The search covers 13 crystals of space group Imm2 that contain germanium. Minimum direct gap is calculated successively with r2SCAN in GPAW 26.7.0 until a value within 0.100 eV of 0.700 eV is found. Earlier calculations give the following volume per atom for each candidate.

```
candidate   volume per atom (Å³)
Ti2SiGeO8                   9.53
SiGe3                      22.13
SrGe6N8                    13.64
Si5Ge                      20.62
SiGe2                      21.90
SiGe9                      22.58
SiGe5                      22.39
ZrSi2Ge2C                  19.40
Si3Ge5Sn2                  24.02
Sc2GeTe3Se                 27.89
CaGe6N8                    13.64
BaGe6N8                    13.91
Si2Ge                      21.02
```

Among crystals of space group Imm2 that contain germanium, a larger volume per atom has mostly gone with a smaller minimum direct gap in earlier results, and the search uses this.

The first candidate is SrGe6N8. Its minimum direct gap is 3.708 eV.

Since the value is above the target, Si3Ge5Sn2 is chosen for its larger volume per atom (24.02 Å³). Result: 0.612 eV.

This crystal is the one that was looked for.